The density of W2Mo5N7 (P-6m2) is to be brought to 11.271 g/cm³, within 0.020 g/cm³. The required biaxial strain in the (0001) plane is found by runs with PBE, done in VASP. The runs are limited to -2.25, -1.5, -0.75 and 0 %.

First, -0.75 % is tried. It gives 11.041 g/cm³.

The present value is too low. The side to search is set by a known relation: stretching a crystal usually lowers its density. Accordingly -2.25 % is used. It yields 11.268 g/cm³.

With this, the tolerance is met after two runs. No further runs are made.